Which biaxial strain in the (001) plane puts the volume per atom of Ta2O5 (Cmmm) at 13.92 Å³, allowing 0.08 Å³ either way? Runs with PBE in VASP provide the answer. The calculations could be run only at -3, -1.5, 0, +1.5 and +3 %.

We start at 0 %. The result is 14.15 Å³. The value stands too high at this point. Because stretching a crystal usually gives it more volume, the right move is clear. The search goes to -1.5 %. There it finds 13.75 Å³. The target of 13.92 Å³ sits between two neighbouring settings, -1.5 % and 0 %. Both results stay outside the tolerance. So the search ends without a hit. The closest result belongs to -1.5 %: 13.75 Å³. A straight line between the two points meets the target at about -0.9 %.